Finding the biaxial strain in the (001) plane at which NbRu3 (Cu3Au type) reached a chosen volume per atom

For NbRu3 (Cu3Au type), the biaxial strain in the (001) plane was varied to bring the volume per atom to 14.08 Å³, within 0.01 Å³. Each run was a PBEsol calculation in the unnamed code. Runs were possible only at the settings -2.4, -1.6, -0.8 and 0 %, so the calculations were limited to these values.

The search began at 0 %, with a result of 14.28 Å³. At this point the value was too high. From physics, stretching a crystal usually gives it more volume. Following this, −0.8 % was run next and gave 14.18 Å³. A straight line through the last two runs reached the target at about −1.60 %. The nearest available setting was −1.6 %, which gave 14.08 Å³. As this was close enough to 14.08 Å³, the search was finished.

The table below gives every run that was made, in the order in which it was done.

| strain (%) | volume per atom (Å³) |
|---|---|
| 0 | 14.28 |
| −0.8 | 14.18 |
| −1.6 | 14.08 |